Search over biaxial strain in the (001) plane for a target density of ZnTe (zinc blende)

For ZnTe (zinc blende), the biaxial strain in the (001) plane is sought at which the density equals 5.39 g/cm³ to within 0.01 g/cm³. The runs were made in SevenNet 0.13.0 with SevenNet-l3i5. Only the settings -0.8, 0, +0.8 and +1.6 % are available for the runs.

A first run was made at 0 %, giving 5.42 g/cm³. Because stretching a crystal usually lowers its density, a value that is too high indicates on which side the next setting should lie. The run is therefore made with +0.8 %. It gives 5.39 g/cm³. A value of 5.39 g/cm³, obtained at +0.8 %, meets the target of 5.39 g/cm³, so no further runs were needed after two runs.